We want the biaxial strain in the (0001) plane that brings the volume per atom of AlBAsN (P-6m2) to 15.32 Å³, give or take 0.02 Å³. Calculations with PBE+D3(BJ), run in VASP 6.6.1, are used to find it. Only -0.5, 0, +0.5 and +1 % are on offer as run settings.

First run at +1 %: 15.45 Å³. Because stretching a crystal usually gives it more volume, and the current value is too high, +0.5 % is the setting to try next. It gives 15.32 Å³. This meets the target of 15.32 Å³ to within the tolerance, and the search ends.